# Finding the biaxial strain in the (001) plane that gives VMnO4 (Cmmm) a desired volume per atom

We next determine the biaxial strain in the (001) plane that gives VMnO4 (Cmmm) a volume per atom of 10.01 Å³, within 0.02 Å³, through a series of PBE calculations in VASP. Runs are available at -2, -1, 0, +1 and +2 % and at no other settings.

A first run at 0 % returns 9.75 Å³. The value so far is too low. Since stretching a crystal usually gives it more volume, the next run moved to +1 %, which gave 9.88 Å³.

Following a straight line through the two most recent runs, we expect the target around +2.0 %. At +2 %, the nearest available setting, we obtain 10.02 Å³. That result lies within the tolerance, and no further runs were needed. The search took three runs in total.